**Finding the strain along [0001] under uniaxial stress that gives PtTe2 (CdI2 type) the wanted Fermi velocity**

This page tracks a search: what strain along [0001] under uniaxial stress brings the Fermi velocity of PtTe2 (CdI2 type) to 5.499 ×10⁵ m/s, to within 0.020 ×10⁵ m/s? The calculations use r2SCAN+D3(BJ) in VASP. Only 0, +1, +2 and +3 % are available as settings for the runs.

Starting at 0 %, we obtain 5.625 ×10⁵ m/s. We begin at the edge of the range and get a value that is too high. This leaves one direction open, so we continue with +2 % and obtain 5.455 ×10⁵ m/s. The runs at 0 % and +2 % enclose the target, so we pick +1 % between them and obtain 5.539 ×10⁵ m/s. Our runs at +1 % and +2 % enclose 5.499 ×10⁵ m/s, but both miss it by more than the tolerance, and no setting lies between them. We therefore report +1 % as the closest, with 5.539 ×10⁵ m/s. A linear estimate places 5.499 ×10⁵ m/s at about +1.5 %.